Among 12 films with (0001) faces, we seek one with an ionisation energy of 6.9 eV ± 0.2 eV, computing candidates in turn with PBE using GPAW. All crystal structures had been relaxed with PBEsol prior to these calculations.

Earlier calculations give the band gap of each candidate:

```
candidate         crystal structure                    film  band gap (eV)
GaInO3(0001)                    R-3                  18.8 Å          1.810
Ba9GaIn2N9(0001)                  –  8 Å, In at the surface          0.617
Ge(0001)                   P6_3/mmc        19.7 Å, H-capped          0.176
CaMg2Sb2(0001)                    –  8 Å, Mg at the surface          1.495
Bi(0001)                       R-3m                   3.9 Å          0.420
Ba3GaN3(0001)                     –  8 Å, Ga at the surface          0.604
C(0001)                    P6_3/mmc         6.2 Å, H-capped          2.582
Si15P2N18(0001)                   –   7 Å, P at the surface          1.373
CaCd2Sb2(0001)                    –  8 Å, Cd at the surface          0.721
SnO2(0001)                   P3_221                  10.4 Å          1.785
GeO2(0001)                   P3_221                   5.7 Å          2.168
Na3Bi(0001)                P6_3/mmc                   4.8 Å          0.196
```

Earlier results for films with (0001) faces show that a larger band gap mostly goes with a higher ionisation energy, which guides the choice.

We start with GeO2(0001), whose ionisation energy comes out as 8.1 eV. This is too high, so a crystal with a smaller band gap follows: CaMg2Sb2(0001) (1.495 eV), giving 4.0 eV. Linear estimation suggests a band gap of about 1.971 eV. Among those left, GaInO3(0001) (1.810 eV) is closest, with a result of 6.2 eV. No untried candidate has a band gap between 1.810 eV and 2.168 eV, the interval implied by the results so far and by the rule guiding the search. The search therefore ends without a match. The closest result is 6.2 eV, for GaInO3(0001).